Among 11 crystals that contain selenium, one with a minimum direct gap of 1.4 eV is sought. The tolerance is 0.1 eV. Candidates are calculated one after the other with PBE+D3 in SIESTA. The crystal structures were relaxed beforehand with PBE+D3(BJ). For all candidates, the mean atomic mass is known in advance. The values follow.

```
candidate    structure  mean atomic mass (u)
Bi2Se3            R-3m                 131.0
Ga8Te3Se3S2         Pm                  77.6
GaIn5Se6            Cm                  93.1
Ga3In3Se4S2         Cm                  77.8
Ga6SeS5             Cm                  54.8
Bi2Te2Se           R3m                 150.4
K4PbSeC            R3m                  64.9
Ga3InSe4          P3m1                  80.0
Ga6In2Se5S3       P3m1                  71.2
Bi5SbTe5Se4         Cm                 141.4
Bi5SbTe8Se          Cm                 151.1
```

Earlier results for crystals that contain selenium show a trend. Those with a higher mean atomic mass mostly have a smaller minimum direct gap. This guides the choice. The rule applies only to crystals that contain selenium.

First candidate: Bi2Se3. The calculation gives 0.2 eV. The value falls short. A lower mean atomic mass should help. Ga6SeS5 has 54.8 u and gives 1.4 eV. That is the crystal looked for. No further candidates are needed.